### Finding the biaxial strain in the (010) plane that gives Si4Ge2C (Cm) the wanted mean nearest-neighbour distance

We want the biaxial strain in the (010) plane at which Si4Ge2C (Cm) has a mean nearest-neighbour distance of 2.116 Å, to within 0.001 Å. To find it we run PET-OMAD-S in UPET at several settings. Only -3, -2, -1 and 0 % are available as settings for a run.

At -3 % the result is 2.098 Å.
The value so far is too low. Since stretching a crystal usually moves its atoms apart, the next setting to try is -1 %, which gives 2.116 Å.
The result lies within the tolerance, and we stop the search at this point.